# Finding the share of Sr replaced by Ba at which SrAlSiH (P3m1) reaches a target mean nearest-neighbour distance

At which share of Sr replaced by Ba does the mean nearest-neighbour distance of SrAlSiH (P3m1) reach 2.1291 Å, within 0.0020 Å? This question is answered by calculations with PET-OMAD-S in UPET. Only the settings 0, 33.3, 66.7 and 100 % can be used in the calculations.

The first run, at 33.3 %, gives 2.1240 Å. This is too low. Since a single run does not show in which direction to proceed, a second run is made at 0 %. It gives 2.1151 Å. According to a straight line through the last two points, the target lies at roughly 52 %. At 66.7 %, the nearest available setting, the value is 2.1319 Å. The search ends without a setting that meets the tolerance. Between the neighbouring settings 33.3 % and 66.7 % the result passes the target of 2.1291 Å, yet both results lie outside the tolerance. The best available is 66.7 %, which gives 2.1319 Å, and a straight-line estimate puts the target at about 55 %.